The question is this. At which biaxial strain in the (0001) plane does the Fermi velocity of HfTiSiC (R3m) reach 4.554 ×10⁵ m/s, within 0.030 ×10⁵ m/s? Calculations with r2SCAN in VASP 6.6.1 will answer it. Only the settings 0, +1.5, +3 and +4.5 % can be computed. Values between them are not available.

The search starts at +3 %, which gives 4.760 ×10⁵ m/s.
The result lies too high. A single run cannot tell us the direction. A second run at 0 % gives 5.058 ×10⁵ m/s.
On a linear estimate, the target lies at about +5.1 %. The nearest setting we can use is +4.5 %. There the value is 4.555 ×10⁵ m/s.
The result is close enough to 4.554 ×10⁵ m/s. The search is complete after three runs.